### Adjusting the pressure to reach a wanted lattice parameter c in ScAl2InN4 (P3m1)

Our target is a lattice parameter c of 10.5665 Å for ScAl2InN4 (P3m1), with a tolerance of 0.0090 Å. The quantity to vary is the pressure. Calculations are done with PBE in the unnamed code. Only the settings 0, 3, 6 and 9 GPa are available for the calculations.

Start with a run at 0 GPa. This gives 10.7456 Å. We have a value that is too high. It is known that pressure usually shortens the lattice parameters. That points the search toward 3 GPa. With 3 GPa we obtain 10.6794 Å.

The linear estimate is 8.1 GPa. Of the available settings, 9 GPa is nearest. It yields 10.5612 Å. That is close enough to 10.5665 Å. No further run is needed.

The table below lists all runs described above. They appear in the order in which they were made.

| pressure (GPa) | c (Å) |
|---|---|
| 0 | 10.7456 |
| 3 | 10.6794 |
| 9 | 10.5612 |